# Searching crystals of space group C2/m that contain sulfur for a chosen density

The aim was to find, among 10 crystals of space group C2/m that contain sulfur, one whose density is 3.956 g/cm³ to within 0.200 g/cm³, calculating candidates one after another with SevenNet-l3i5 in SevenNet 0.13.0.

The mean atomic mass, already known for every candidate, is listed below.

| candidate | mean atomic mass (u) |
|---|---|
| Pb5Se3S2 | 134 |
| YTaPb2S6 | 88 |
| TlBiSeS | 131 |
| CdPb5Se2S4 | 120 |
| La2TeSO2 | 78 |
| SnPb5Se2S4 | 120 |
| Sr2MgB2S6 | 38 |
| LiVS2 | 31 |
| Cd4SeS3 | 78 |
| CaMn5S6 | 42 |

For crystals of space group C2/m that contain sulfur, earlier results show a higher density mostly where the mean atomic mass is higher, so this trend guides the search.

1. For Pb5Se3S2, the first candidate, the density is 7.691 g/cm³.
2. The value is above the target, and the next candidate therefore has a lower mean atomic mass. For CaMn5S6, with 42 u, the result is 3.830 g/cm³.

CaMn5S6 meets the target with 3.830 g/cm³, after two runs in total.